## Screening crystals of space group P-3m1 for a target density of states near the Fermi level

This search aimed to find, among 8 crystals of space group P-3m1, one whose density of states near the Fermi level came within 0.010 states/eV per atom of 0.726 states/eV per atom. Each candidate was calculated in turn with PBEsol+SOC using FLEUR. The structures used here had previously been relaxed with PBEsol.

The table below gives the mean atomic mass of every candidate, which was known beforehand.

```
candidate	mean atomic mass (u)
InAu3	176.4
VMoC2	42.7
Ag2AuSb	133.6
InAg2Au	131.9
TaVC2	64.0
VWC2	64.7
Ag2AuSn	132.9
CdAg2Au	131.3
```

Among crystals of space group P-3m1, earlier results had shown that a higher mean atomic mass was mostly accompanied by a lower density of states near the Fermi level. I used this to choose the next candidate.

Starting with InAg2Au, the density of states near the Fermi level was found to be 0.296 states/eV per atom. This was too low, so a crystal with a lower mean atomic mass was tried next: VMoC2, with a mean atomic mass of 42.7 u. It gave 0.719 states/eV per atom. It was thus the crystal the search had aimed at, and no further candidates were examined.